For 11 point defects in crystals that contain nitrogen, the task is to find one whose substitution energy equals -2.07 eV within 0.20 eV, by calculating the substitution energy of single candidates in Quantum ESPRESSO with PBEsol.

Values of change in volume per atom from earlier calculations are given for all candidates in the following table.

| candidate | crystal structure | defect | change in volume (%) |
|---|---|---|---|
| TaNb2N3 | Amm2 | W-doped, cell of 30 atoms | -0.45 |
| NaPN2 | I-42d | Si-doped, cell of 32 atoms | 1.84 |
| Hf2TiN3 | Immm | Cl-doped, cell of 30 atoms | 3.11 |
| Sc3InN4 | R-3m | Pb-doped, cell of 32 atoms | 0.80 |
| Hf4C3N | Cmmm | S-doped, cell of 32 atoms | 2.68 |
| TiTaCN | R3m | P-doped, cell of 28 atoms | 3.51 |
| ScN | rock salt | Zr-doped, cell of 32 atoms | 0.28 |
| GaInN2 | P3m1 | O-doped, +1% biaxial strain in the (0001) plane, cell of 36 atoms | 0.47 |
| Al3Ga2In3N8 | P3m1 | Si-doped, cell of 48 atoms | -0.48 |
| AlGa4N5 | I-4 | Se-doped, cell of 30 atoms | 5.91 |
| Al3Ga2InN6 | P3m1 | Ge-doped, cell of 36 atoms | 0.76 |

In earlier results for point defects in crystals that contain nitrogen, the change in volume per atom and the substitution energy mostly rise together: a larger change in volume per atom goes with a higher substitution energy. This trend is used in selecting the next candidate.

Se-doped AlGa4N5 was calculated first and yielded 3.32 eV. Since the value was above the target, O-doped GaInN2 was tried next, with a smaller change in volume per atom of 0.47 %. The result was -2.11 eV. The target of -2.07 eV is thereby met within the tolerance, and this crystal is identified as the one sought.